Runs with G0W0@LDA in ABINIT are used to find the biaxial strain in the (0001) plane at which AlSb (wurtzite) has a minimum direct gap of 1.085 eV, to within 0.030 eV. Each structure had first been relaxed with PBEsol. Calculations are available only at the following settings: -1.5, -0.75, 0, +0.75 and +1.5 %.

Starting at 0 %, the result is 1.370 eV. The value is too high. As a single run gives no direction, a second is made at -1.5 %, giving 1.617 eV. On a straight line through the two latest runs, the target falls at about +1.73 %. At +1.5 %, the nearest setting, the value is 1.082 eV. This value is acceptable, being within the tolerance, and the search concludes with three runs in all.